The task is to find, among 9 films with (0001) faces, one with an ionisation energy of 6.137 eV, within 0.070 eV. Candidates are calculated one by one with PBE+D3 in CP2K 2026.2. These calculations start from structures already relaxed with PBEsol.

We start from earlier calculations of the band gap. The table gives it for every candidate.

| candidate | crystal structure | film | band gap (eV) |
|---|---|---|---|
| La2O3(0001) | P-3m1 | 12.1 Å | 4.080 |
| In2O3(0001) | R-3c | 7.3 Å | 1.687 |
| CdSnO3(0001) | R-3 | 10.0 Å | 1.734 |
| Ga2O3(0001) | R-3c | 9.0 Å | 2.893 |
| Ge3N4(0001) | P6_3/m | 4.6 Å | 0.415 |
| GeO2(0001) | P3_221 | 9.5 Å | 3.386 |
| GaInO3(0001) | R-3 | 14.1 Å | 1.778 |
| InCu3O2(0001) | R-3m | 13.0 Å | 0.250 |
| Al2O3(0001) | R-3c | 6.5 Å | 5.195 |

Among films with (0001) faces, those with a larger band gap mostly have a higher ionisation energy. We use this trend to choose the next candidate.

For the first candidate, GaInO3(0001), the ionisation energy is 6.251 eV. Above target. We move to a smaller band gap and calculate CdSnO3(0001), at 1.734 eV. This gives 6.549 eV. With CdSnO3(0001), the value went the wrong way. The band gap alone does not decide the outcome. We go on. Since the result is too high, the next choice is In2O3(0001), with a smaller band gap of 1.687 eV. The calculation gives 6.804 eV. Contrary to the rule of thumb, In2O3(0001) moved the result away from the target. The band gap does not account for everything. More candidates follow. Since the result is too high, the next choice is Ge3N4(0001), with a smaller band gap of 0.415 eV. The calculation gives 6.111 eV. This crystal is the one we were looking for. The search ends after four runs.